The aim is to find which of 13 films with (001) faces has an ionisation energy of 7.08 eV, within 0.20 eV. The ionisation energy is calculated for one candidate at a time with HSE06 in VASP 6.6.1. The geometries were taken from earlier relaxations with r2SCAN. The table below lists the band gap of each candidate, taken from earlier calculations.

```
candidate	crystal structure	film	band gap (eV)
Y2HfO5(001)	Cmcm	16.1 Å	4.21
Pb3Se2S(001)	Immm	12.8 Å	1.49
ZrTiO4(001)	C2/m	7.2 Å	4.48
RuS2(001)	Pa-3	11.2 Å	1.93
PtSbAs(001)	P2_13	12.4 Å	0.31
GeO2(001)	P4_12_12	10.8 Å	3.94
GaAs(001)	Pa-3	6.9 Å	1.96
MgH2(001)	rutile	4.5 Å	4.13
PbO2(001)	rutile	3.4 Å	2.55
GaInS3(001)	C2/m	14.0 Å	0.77
ScNbO4(001)	P2/c	10.1 Å	4.58
Cu2S(001)	P4_32_12	5.2 Å	2.24
Rb2CuBr2Cl2(001)	Cmce	3.6 Å	2.69
```

Earlier results for films with (001) faces show that those with a larger band gap mostly have a higher ionisation energy. This was used to guide the choice. The first calculation is for Rb2CuBr2Cl2(001) and gives 6.84 eV. The value is under the target. Next is MgH2(001), whose band gap is larger, at 4.13 eV. The result is 5.71 eV. The result for MgH2(001) moved away from the target, against the rule of thumb. The band gap therefore does not determine the result alone. Since the value is too low, the next candidate should have a larger band gap. ScNbO4(001) (4.58 eV) is chosen and gives 7.74 eV. From the last two results, a linear estimate gives roughly 4.43 eV for the band gap. The candidate left that comes nearest is ZrTiO4(001) (4.48 eV). It gives 7.20 eV. Since the result agrees with 7.08 eV, this crystal is the one that was looked for.